Target: effective hole mass = 1.210 mₑ ± 0.030 mₑ. Candidates: 9 crystals of space group Fm-3m that contain oxygen. Method: LAK in VASP, one candidate per run. The table lists the minimum direct gap of each candidate as obtained in earlier calculations.

| candidate | minimum direct gap (eV) |
|---|---|
| Sr2HfPbO6 | 2.997 |
| Sr2SnPbO6 | 0.386 |
| Sr2ZrTiO6 | 3.009 |
| Ca2ZrPbO6 | 3.311 |
| ScTaSn2O6 | 2.451 |
| Ca2ZrTiO6 | 3.099 |
| La2ScBiO6 | 0.680 |
| Ca2TiPbO6 | 2.487 |
| Sr2TiPbO6 | 2.178 |

Among crystals of space group Fm-3m that contain oxygen, a larger minimum direct gap has in earlier results mostly gone with a larger effective hole mass. The choice of candidates follows this rule.

The first candidate is La2ScBiO6, with an effective hole mass of 0.600 mₑ. Too low. Next: Ca2TiPbO6, with a larger minimum direct gap (2.487 eV). Result: 1.226 mₑ. This crystal is the one sought, and the search ends after two runs.